Exercise: which of 12 crystals of space group C2/m has a Young's modulus of 151.46 GPa, within 10.00 GPa? The Young's modulus is calculated with PET-MAD-S 1.6 in UPET, one candidate at a time. From earlier calculations, the candidates have the following values of volume per atom.

```
candidate   volume per atom (Å³)
TaNbC2                     11.21
ScBP2                      14.78
WCS                        11.74
Al4Cu3                     13.64
Cs2BiSbTe4                 40.76
Cd5PbTe6                   29.23
CuAu2Pt3                   15.43
Sr4NbAlO8                  13.66
Ti2MoSnS8                  20.74
HfW3N4                     10.48
Sc4InN5                    11.56
Sc5GaN6                    11.00
```

For crystals of space group C2/m, earlier results show that those with a larger volume per atom mostly have a lower Young's modulus, so the choice follows volume per atom.

Calculating WCS first yields a Young's modulus of 304.23 GPa.

Since the value is too high, Ti2MoSnS8 follows, its volume per atom being larger at 20.74 Å³. It yields 68.76 GPa.

The last two results, on a straight line, meet the target at a volume per atom of about 17.58 Å³. Nearest among those left: CuAu2Pt3, 15.43 Å³, giving 135.99 GPa.

A straight line through the last two results puts the target at a volume per atom of about 14.21 Å³. Of the crystals left, Sr4NbAlO8 comes nearest (13.66 Å³), and it gives 194.35 GPa.

The result is above the target, so we move to a larger volume per atom and take ScBP2, at 14.78 Å³. Result: 166.55 GPa.

After five runs, the search for 151.46 GPa stops without a match. The results and the search rule require a volume per atom between 14.78 Å³ and 15.43 Å³, and none of the remaining candidates lies in that interval. The nearest value found was 166.55 GPa, for ScBP2.